## Finding the share of Sn replaced by Zr that gives SnO2 (rutile) a chosen band gap

The question is at which share of Sn replaced by Zr the band gap of SnO2 (rutile) reaches 3.6 eV, within 0.1 eV. Calculations with HSE06 in VASP 6.6.1 answer it. The available runs are limited to 0, 25, 50, 75 and 100 %.

A first run is made at 50 %. The result is 4.1 eV. The result is too high, but one run cannot show which way to move. A second run at 100 % gives 5.3 eV. By a linear estimate from the last two runs, the target lies at about 29 %. The next run is at 25 %, the closest setting. It gives 3.6 eV. That is within the tolerance, so no further run is needed.

The table below lists all runs in the order in which they were made.

| share replaced (%) | band gap (eV) |
|---|---|
| 50 | 4.1 |
| 100 | 5.3 |
| 25 | 3.6 |